**Tuning the density of Ni2SeS (P-6m2) by pressure**

The aim was to find the pressure at which the density of Ni2SeS (P-6m2) reached 6.766 g/cm³, within 0.010 g/cm³. This was done with PET-MAD-S 1.6 calculations in UPET 0.3.1. Only the settings 0, 1.5, 3 and 4.5 GPa were available for the runs.

The first value obtained, at 0 GPa, was 6.686 g/cm³. Because pressure raises the density, and the value obtained so far was too low, the appropriate next setting was 1.5 GPa. It gave 6.766 g/cm³. The result lay within the tolerance of the target, so the search for 6.766 g/cm³ was complete after two runs.